## How to pick, from films that contain nitrogen, a crystal with a chosen ionisation energy

Which of 14 films that contain nitrogen has an ionisation energy of 4.919 eV, within 0.100 eV? We calculate the ionisation energy with PBE in GPAW, one candidate at a time.

Here is the mean nearest-neighbour distance for each candidate, as found in earlier calculations.

```
candidate,crystal structure,film,mean nearest-neighbour distance (Å)
Al3PN2(110),Cmc2_1,10.1 Å,1.9622
CaHfPN(11-20),R3m,5.3 Å,2.2618
InAlN2(11-20),P3m1,10.0 Å,1.9363
AlBN2(11-20),P3m1,7.1 Å,1.6323
Ge6P2N4O3(110),–,"9 Å, P at the surface",1.8606
ScAlN2(100),C2/m,13.1 Å,2.0903
ScN(001),rock salt,6.8 Å,2.1989
SiGeN2O(100),P2_1,4.8 Å,1.6736
HfNF(001),P-1,5.3 Å,2.0301
Ge2N2O(110),Imm2,8.8 Å,1.7968
Sc2AlN3(10-10),P-3m1,5.4 Å,1.9464
YN(001),rock salt,14.7 Å,2.3799
YScInN3(010),Imm2,7.1 Å,2.2921
AlN(001),rock salt,10.1 Å,2.0282
```

For films that contain nitrogen, earlier results suggest that a larger mean nearest-neighbour distance usually goes with a lower ionisation energy. This helps us decide which candidate to try. Starting with Ge2N2O(110), we get an ionisation energy of 6.820 eV. Too high. The next candidate should have a larger mean nearest-neighbour distance, so we take ScN(001), at 2.1989 Å, and get 3.497 eV. If the mean nearest-neighbour distance and the result were linked by a straight line, the target would sit at about 2.0268 Å. We choose AlN(001), whose mean nearest-neighbour distance of 2.0282 Å is closest, and get 4.810 eV. Since the value falls short, we look for a smaller mean nearest-neighbour distance. Sc2AlN3(10-10) has 1.9464 Å, and its result is 4.929 eV. This lies within the tolerance, so the search ends with this crystal.